Question: at which strain along [0001] under uniaxial stress does the mean nearest-neighbour distance of SiC (P3m1) reach 1.888 Å, within 0.001 Å? The answer is obtained from PBEsol calculations in VASP. Calculations are available only at -2, -1, 0, +1 and +2 %.

An initial calculation at 0 % gives 1.886 Å. It is known that stretching a crystal usually moves its atoms apart. As the value so far is too low, the search continued with +2 %. The result was 1.891 Å. By a linear estimate from the two latest runs, the target lies at about +0.8 %. The run is made at +1 %, the nearest possible setting, and gives 1.888 Å. This meets the target within the tolerance. No further runs were made.